Our question concerns BAsO4 (I-4): what pressure brings its mean nearest-neighbour distance to 1.506 Å, give or take 0.001 Å? To find out, we run MS2 calculations in GPAW 26.7.0. Keep in mind that runs are available only at 0, 3, 6 and 9 GPa, so the answer has to be one of these values.

The first calculation, at 0 GPa, yields 1.511 Å. Our current result is too high, and we know that pressure usually brings the atoms closer together. This tells us which side of the range to search, and the next run, with 3 GPa, gives 1.506 Å. The result is within the accepted tolerance, so we can stop.